Among 12 crystals of space group Imm2, we look for one whose Young's modulus comes to 191.96 GPa within 7.00 GPa, calculating the Young's modulus with MACE-MPA-0 in MACE 0.3.16 for one candidate after another.

Previous calculations have already established the volume per atom of the candidates, and these values are listed here.

```
candidate,volume per atom (Å³)
ZrHfMoN3,12.0
CoNi2Si4Ge2,14.1
Co2NiCu2,11.3
Ga3Fe3N4Cl4,15.2
Ge9Sn,24.4
NiPtRuSi6,15.0
GaIn2Sb2P,30.5
In3Ag2Au3Pd4,17.7
Al7CoW4,14.6
ScGa2InO6,11.7
TiTaN2,10.3
HfTaNb2Si8,15.2
```

Earlier results for crystals of space group Imm2 show that those with a larger volume per atom mostly have a lower Young's modulus. This guides the choice among the candidates. The first candidate is TiTaN2, whose Young's modulus comes out as 385.83 GPa. The value is above the target, and the next candidate is therefore In3Ag2Au3Pd4, whose volume per atom of 17.7 Å³ is larger. Its result is 80.85 GPa. On a linear estimate from the last two results, the target corresponds to a volume per atom of roughly 15.0 Å³. The closest remaining candidate is NiPtRuSi6, at 15.0 Å³, which yields 66.22 GPa. That NiPtRuSi6 moves the result away from the target runs against the rule of thumb and indicates that more than the volume per atom is involved. The search continues from here. As the last result is too low, we move to ScGa2InO6, whose volume per atom is smaller at 11.7 Å³, and obtain 188.69 GPa. The value lies within the tolerance, so this is the crystal the search was meant to find.